The question is which biaxial strain in the (11-20) plane brings the density of Si3N4 (P31c) to 3.08 g/cm³, within 0.01 g/cm³. Calculations with PBE in VASP answer it. The set of possible settings is limited to 0, +0.8, +1.6 and +2.4 %.

First setting: 0 %. Result: 3.12 g/cm³.

So far the result is too high. Since stretching a crystal usually lowers its density, the next setting is +1.6 %. It gave 3.05 g/cm³.

Fitting a straight line to the last two points puts the target at about +0.91 %. The run at +0.8 %, the nearest option, gives 3.08 g/cm³.

This meets the target of 3.08 g/cm³ within the tolerance. The search stops after three runs.